# Target band gap within a group of crystals that contain chlorine

Question: which of 9 crystals that contain chlorine has a band gap of 4.26 eV, within 0.20 eV? The band gap is calculated with PBEsol in GPAW, one candidate at a time.

The formation energy of each candidate is known from earlier calculations. The table lists them.

| candidate | structure | formation energy (eV/atom) |
|---|---|---|
| Cs3ZnCl5 | I4/mcm | -1.826 |
| RbK5Cl6 | C2/m | -2.001 |
| FeCl2 | Pnn2 | -0.684 |
| Na6Te2ClO8F | Fm-3m | -1.605 |
| BaClF | P4/nmm | -3.310 |
| SnPbPCl | P2/m | -0.404 |
| Zn2PCl | P3m1 | -0.425 |
| Cs2LiInCl6 | R-3m | -1.745 |
| Sc2CuAgCl8 | P-4 | -1.509 |

For crystals that contain chlorine, earlier results indicate that the band gap is mostly smaller where the formation energy is higher. The search uses this to decide which candidate to try.

RbK5Cl6 is calculated first. It gives 5.09 eV. Too high, so the search moves to a higher formation energy. Na6Te2ClO8F has -1.605 eV/atom and gives 2.95 eV. Linear estimate: a formation energy of about -1.847 eV/atom. Nearest remaining candidate: Cs3ZnCl5, with -1.826 eV/atom. Result: 4.37 eV. Cs3ZnCl5 gives 4.37 eV, which meets the target. Total: three runs.